Question: at which pressure does the effective hole mass of AlCuI3Br (Cm) reach 0.75 mₑ, within 0.01 mₑ? Calculations with PBE+D3(BJ) in VASP are used to find out. Calculations are limited to 0, 0.5, 1 and 1.5 GPa.

First run at 0 GPa: 0.88 mₑ. First run used the outermost setting, and the value was too high. That leaves settings on one side only. Next: 0.5 GPa, which gives 0.84 mₑ. Straight-line estimate: 1.62 GPa. The run at 1.5 GPa, nearest to it, yields 0.76 mₑ. Target reached, and the search ends after three runs.